# Mean nearest-neighbour distance of Al2O3 (R-3c) as a function of pressure

The question addressed here is at which pressure the mean nearest-neighbour distance of Al2O3 (R-3c) comes to 1.854 Å, allowing a deviation of 0.001 Å. Calculations with PBEsol, run in VASP 6.6.1, are used to answer it. Runs can be carried out at 0, 3, 6, 9 and 12 GPa and at no other settings.

The search begins at 0 GPa, where the result is 1.862 Å.

The value so far was too high, and since pressure usually brings the atoms closer together, the search moved to 6 GPa, which gave 1.847 Å.

From a straight line through the previous two points, the target should lie at about 3.2 GPa. The run at 3 GPa, the closest setting available, returns 1.854 Å.

This is within the tolerance of the target, so the search ended here after three runs.